Isotropic strain and the pressure of PbI2 (CdI2 type)

In this example, runs with r2SCAN+rVV10 in the unnamed code are made at different settings of isotropic strain until the pressure of PbI2 (CdI2 type) lies within 0.07 GPa of −0.22 GPa. The setting can take only the values -2.31, -0.68, +0.15, +1.11, +1.84 and +3.58 %, and each run uses one of these.

A first calculation at +0.15 % gives −0.06 GPa. The value so far is too high. Since compressing the lattice raises the pressure, the next setting is +3.58 %, which gives −1.05 GPa. A straight line through the last two points puts the target near +0.70 %. We run at +1.11 %, the nearest available setting, and obtain −0.42 GPa. Neither +0.15 % nor +1.11 % gives a result within the tolerance, although these neighbouring settings bracket the target of −0.22 GPa. Of the two, +0.15 % is closer, with −0.06 GPa. Interpolating linearly between them gives about +0.58 % for the target.